The question is which biaxial strain in the (0001) plane brings the volume per atom of LaAlO3 (R-3c) to 11.373 Å³, with a tolerance of 0.030 Å³. It is answered with PBE calculations in VASP. No runs can be made at settings other than -0.8, 0, +0.8 and +1.6 %.

Starting at +0.8 %, the result is 11.284 Å³.

The last result is too low. Given that stretching a crystal usually gives it more volume, the search moves to +1.6 %. This setting yields 11.426 Å³. No setting meets the target. +0.8 % and +1.6 % are neighbouring settings whose results bracket 11.373 Å³, but neither lies within the tolerance. The closer one is +1.6 %, with 11.426 Å³. A straight line between the two results reaches 11.373 Å³ at about +1.30 %.